### Finding the right biaxial strain in the (0001) plane for a chosen band gap in ZnS (P6_3mc)

The task is to find the biaxial strain in the (0001) plane at which ZnS (P6_3mc) has a band gap of 1.77 eV, within 0.02 eV, using PBEsol calculations in GPAW. The atoms sit where a prior relaxation with r2SCAN placed them. Here the choice is restricted: a run can be set up at -1.5, 0, +1.5 and +3 %, but nowhere else.

At 0 %, the starting point, the result is 2.04 eV. That is too high, and one run does not show which way to go, so a second run is made at +3 %. It gives 1.76 eV. With that, the target of 1.77 eV is met within the tolerance after two runs. For exactly 1.77 eV, interpolation between the runs gives a setting of about +2.89 %.